We search among 10 crystals of space group I-4m2 for one with a formation energy of −0.99 eV/atom. A difference of 0.08 eV/atom is allowed. Each candidate is calculated in turn with PBE in VASP 6.6.1.

The volume per atom of every candidate is known from earlier calculations. Here they are.

| candidate | volume per atom (Å³) |
|---|---|
| SrZnPdGe2 | 20.39 |
| Hg5Se3S2 | 29.27 |
| MgZn2SeS2 | 22.25 |
| Li2LuInO4 | 11.60 |
| Ti2Nb2Ni2C | 13.83 |
| GaIn2SbAs2 | 29.75 |
| In3As2P | 28.55 |
| K2TiPbO4 | 15.99 |
| TiMoN | 12.06 |
| NbMoO4 | 13.17 |

We choose the next candidate with a rule from earlier results. For crystals of space group I-4m2, the formation energy is mostly higher when the volume per atom is larger.

The first candidate is In3As2P. Its formation energy comes out as −0.23 eV/atom. The result is too high. A crystal with a smaller volume per atom should help. We choose MgZn2SeS2, at 22.25 Å³, and get −0.96 eV/atom. So this is the crystal we were looking for.